## Searching crystals of space group R3m for a chosen density

Using PBE in VASP 6.6.1, we search 14 crystals of space group R3m for one with a density of 2.740 g/cm³, allowing a deviation of 0.200 g/cm³. Candidates are calculated one at a time.

For every candidate, the mean atomic mass is already known. It is given in the following table.

```
candidate  mean atomic mass (u)
Mg3Cd2Te5                    94
BaGaSiCl                     68
KSi2                         32
TlSi2                        87
GeSbTe3                     115
MnS                          43
Li4Si                        11
GaBAs2                       58
TaCl3F                       61
CaB2                         21
ZnCd3Se3S                    84
Zn2SnN2                      55
SbSe5                        86
B3C2                         11
```

In earlier results for crystals of space group R3m, the mean atomic mass and the density mostly rise together, so a higher mean atomic mass points to a higher density. This guides the choice.

A first calculation for GeSbTe3 gives 6.335 g/cm³. Too high. The next choice is Zn2SnN2, with a lower mean atomic mass of 55 u, and it yields 6.751 g/cm³. For Zn2SnN2, the value moved away from the target, contrary to the rule of thumb. This shows that the mean atomic mass does not decide everything, and we continue. Since the result is above the target, we look for a lower mean atomic mass. Li4Si, at 11 u, gives 1.159 g/cm³. The linear estimate from the last two results is a mean atomic mass of about 23 u. The closest remaining candidate is CaB2, with 21 u, and it yields 2.603 g/cm³. This crystal is the one we were looking for, so the search ends after four runs.